Screening crystals that contain oxygen for a given mean nearest-neighbour distance

This section identifies which of 9 crystals that contain oxygen reaches a mean nearest-neighbour distance of 1.7496 Å to within 0.0100 Å. Each candidate is calculated in turn with PET-MAD-S 1.6 in UPET.

The mean atomic mass, known beforehand for all candidates, is given in the table below.

| candidate | structure | mean atomic mass (u) |
|---|---|---|
| SrWO4 | I4_1/amd | 55.9 |
| Re3MoO12 | P4/mmm | 52.9 |
| VInO4 | C2/m | 38.3 |
| LuAgSb4O12 | P-1 | 53.4 |
| Sr3Mo2O9 | R-3c | 42.8 |
| La2YScO6 | Amm2 | 50.8 |
| NaNO2 | Imm2 | 17.2 |
| CrWTeO9 | P3m1 | 42.3 |
| ZrTiO4 | P2_1/m | 33.8 |

The choice of candidates follows a trend from earlier results for crystals that contain oxygen: a higher mean atomic mass mostly comes with a larger mean nearest-neighbour distance.

We start with Sr3Mo2O9, which gives 2.0423 Å.

Since the result exceeds the target, the next candidate has a lower mean atomic mass. This is ZrTiO4 (33.8 u), which gives 1.9656 Å.

The value is too high. We therefore turn to NaNO2, whose mean atomic mass is lower at 17.2 u, and obtain 1.5522 Å.

No untried candidate has a mean atomic mass in the interval from 17.2 u to 33.8 u, which is where the results and the search rule locate the wanted crystal. The search therefore stops here. The nearest result was that of NaNO2, 1.5522 Å.